We sought which of 10 crystals of space group C2/m that contain oxygen has a minimum direct gap of 4.49 eV, within 0.10 eV, calculating the minimum direct gap one candidate at a time with r2SCAN in VASP. The crystal structures used in these calculations had previously been relaxed at the PBE level. The following table lists the mean atomic mass, already known, for each of the candidates.

<table>
<tr><th>candidate</th><th>mean atomic mass (u)</th></tr>
<tr><td>LiNbO3</td><td>30</td></tr>
<tr><td>AlBiO3</td><td>57</td></tr>
<tr><td>Mg2Al3GaO8</td><td>23</td></tr>
<tr><td>Lu4HfSe4O4</td><td>97</td></tr>
<tr><td>Lu4TiSe4O4</td><td>87</td></tr>
<tr><td>Lu4ZrSe4O4</td><td>90</td></tr>
<tr><td>Mg4ZrSiO8</td><td>25</td></tr>
<tr><td>In2Ge2O7</td><td>44</td></tr>
<tr><td>Co2PbAs2H2O10</td><td>37</td></tr>
<tr><td>HfSiSn2O8</td><td>48</td></tr>
</table>

In earlier results for crystals of space group C2/m that contain oxygen, crystals with a higher mean atomic mass mostly had a smaller minimum direct gap, which guides the selection here.

For the first candidate, Co2PbAs2H2O10, the calculation gives 1.21 eV. Being too low, this led us to a candidate with a lower mean atomic mass, namely Mg4ZrSiO8 (25 u), for which the calculation gives 3.83 eV. With the result below the target, we turned to Mg2Al3GaO8, whose mean atomic mass of 23 u is lower, and found 4.56 eV. With this result, the search has found the crystal it was looking for, after three runs.